Crystals of space group Cm: finding a match for a target band gap

We're looking among 10 crystals of space group Cm for one with a band gap of 4.56 eV, to within 0.20 eV. We work through them one by one, using G0W0@PBE in VASP 6.6.1. The structures themselves were relaxed beforehand with r2SCAN. We already have the mean atomic mass for every candidate, listed below.

```
candidate      mean atomic mass (u)
MgZrS3                        42.34
Al2Ga4SbAs3P2                 61.78
KPTeH2O3                      30.96
BaZr2PbO6                     62.30
HfAlGaMoO8                    41.59
Mg2ZnCdSeS3                   50.19
Ge6Te5Se                      96.06
Al4SbP3                       40.33
In2SiGeO7                     40.21
Ge5Te4S                       90.56
```

In crystals of space group Cm, the trend from earlier results is that the band gap is mostly smaller where the mean atomic mass is higher. We'll let that guide the choice.

The first candidate is Al4SbP3, which gives 1.44 eV.

This is too low. A crystal with a lower mean atomic mass is next. This is KPTeH2O3, with a mean atomic mass of 30.96 u. It gives 5.38 eV.

A straight line through the last two results puts the target at a mean atomic mass of about 32.91 u. The closest remaining candidate is In2SiGeO7, at 40.21 u, and it gives 4.36 eV.

That matches the target of 4.56 eV within the tolerance, so this crystal is the one we wanted.